### Locating a crystal with a set volume per atom among crystals of space group P3m1

Among 9 crystals of space group P3m1, one with a volume per atom of 15.411 Å³ (tolerance 0.300 Å³) is sought. Candidates are calculated one by one using r2SCAN+rVV10 in the unnamed plane-wave code. The known mean atomic mass of each candidate is listed below.

| candidate | mean atomic mass (u) |
|---|---|
| SiC2 | 17.37 |
| Mo2TeSeS2 | 77.10 |
| AgGaS2 | 60.43 |
| GeSnCO | 54.84 |
| GeSeS | 61.22 |
| WMoTe2Se2 | 115.49 |
| CdZnS2 | 60.48 |
| Mo2Se3S | 76.81 |
| Al3GaSbN3 | 39.31 |

In earlier results for crystals of space group P3m1, mean atomic masses and volumes per atom mostly moved in the same direction: a higher mean atomic mass, a larger volume per atom. This trend guides the selection here. Starting with Al3GaSbN3, the calculated volume per atom is 14.441 Å³. Below target. The next candidate, GeSnCO, has a higher mean atomic mass of 54.84 u and returns 15.242 Å³. That matches the target of 15.411 Å³, so this crystal is the one sought. The search is complete after two runs.